I searched for the pressure at which the density of Ga2CO (P3m1) comes to 5.736 g/cm³, with a tolerance of 0.020 g/cm³, running PBEsol in SIESTA. Keep in mind that I can only compute at 0, 2.5, 5, 7.5 and 10 GPa.

My first run was at 10 GPa, which gives 5.913 g/cm³.

At this point the value is too high. Since pressure raises the density, I moved to 5 GPa, which gave 5.744 g/cm³. Since this is within the tolerance, I ended the search here.